Finding the pressure that gives BP (zinc blende) the wanted lattice parameter a

Task: find the pressure at which the lattice parameter a of BP (zinc blende) reaches 4.4738 Å, within 0.0050 Å. Each trial is a PBEsol calculation in Quantum ESPRESSO 7.5. The settings that can be run are 0, 3, 6 and 12 GPa, and nothing in between.

At 0 GPa, the first run gives 4.5205 Å. So far the result is too high, and it is known that pressure usually shortens the lattice parameters. The search therefore continues with 3 GPa and obtains 4.4947 Å. From a linear estimate based on the last two runs, the target lies near 5.4 GPa. The closest setting we can use is 6 GPa, giving 4.4706 Å. The target of 4.4738 Å is now met within the tolerance, and the search is complete.